Sought is the strain along [100] under uniaxial stress at which SrSnS3 (Pnma) has a band gap of 0.740 eV (within 0.010 eV). Calculations with PBEsol in VASP are used for this. The runs are restricted to 0, +1.5, +3 and +4.5 %.

A first run at 0 % gives 0.682 eV. Too low a value was returned by the first run, made at an extreme setting. This left settings on a single side, of which +3 % was taken next. It gave 0.815 eV. About +1.3 % is obtained as a linear estimate from the last two runs. +1.5 % is the nearest setting available, and 0.743 eV is found there. The target of 0.740 eV is reached within the tolerance. No further settings were tried.

The runs are summarised below in the order in which they were made.

| strain (%) | band gap (eV) |
|---|---|
| 0 | 0.682 |
| 3 | 0.815 |
| 1.5 | 0.743 |